We are looking for an electron affinity of 3.9 eV, within 0.1 eV, among 14 films with (110) faces. The electron affinity is calculated for one crystal at a time, with HSE06@PBE in GPAW 26.7.0. All crystal structures were first relaxed with PBEsol, and the calculations were then done on those structures.

Here is the band gap of each candidate, taken from earlier calculations.

```
candidate       crystal structure                     film  band gap (eV)
ZnBeO2(110)                 I-42d                    6.0 Å           4.52
Si(110)                   diamond          9.6 Å, H-capped           1.68
SnC(110)              zinc blende          8.9 Å, H-capped           2.52
GeSe2(110)                  I-42d                   14.3 Å           2.28
BAs(110)              zinc blende                   10.1 Å           1.15
Mg3Te2Se(110)                   –  12 Å, Se at the surface           1.32
Na4H3F(110)                P4/mmm                    7.1 Å           4.30
LiZnN(110)           half-Heusler                    6.9 Å           1.54
NbBO4(110)               I4_1/amd                    8.8 Å           4.78
LiZn2AgP2(110)                  –   8 Å, Ag at the surface           1.18
Na2PS3(110)                  C2/m                   11.1 Å           3.98
BC2N(110)                  P222_1                   10.2 Å           1.22
KCl(110)                        –    9 Å, K at the surface           5.69
Na2HF(110)                 P4/mmm                    4.7 Å           4.74
```

For films with (110) faces, earlier results show the band gap and the electron affinity mostly moving in opposite directions, so a larger band gap suggests a smaller electron affinity. That guides our choice.

We start with KCl(110), which gives 1.2 eV. Being below the target, the result points to a smaller band gap. For GeSe2(110) (band gap 2.28 eV), the calculation gave 4.4 eV. A straight line through the last two results puts the target at a band gap of about 2.81 eV. Of the remaining candidates, SnC(110) comes nearest (2.52 eV), and it gives 2.4 eV. The search ends without finding a suitable crystal. By our rule and the values computed so far, the band gap should lie between 2.28 eV and 2.52 eV, yet none of the remaining candidates falls there. The closest result was for GeSe2(110), which gave 4.4 eV.